**The biaxial strain in the (0001) plane required for a prescribed density in SrCa2As2 (P-3m1)**

For SrCa2As2 (P-3m1), I determine with r2SCAN+D3(BJ)-ATM calculations in the unnamed code the biaxial strain in the (0001) plane at which the density comes to 3.45 g/cm³ within 0.01 g/cm³. For this question I was limited to -2.4, -1.2, 0, +1.2 and +2.4 %.

My first run, at 0 %, gives 3.50 g/cm³.

At this point my result was too high. It is known that stretching a crystal usually lowers its density, so the next setting I chose was +1.2 %, and it yielded 3.47 g/cm³.

A straight line through the last two runs reaches the target at about +2.0 %. The nearest available setting is +2.4 %, which gives 3.45 g/cm³.

This matches the target of 3.45 g/cm³ within the tolerance, so I stopped the search after three runs.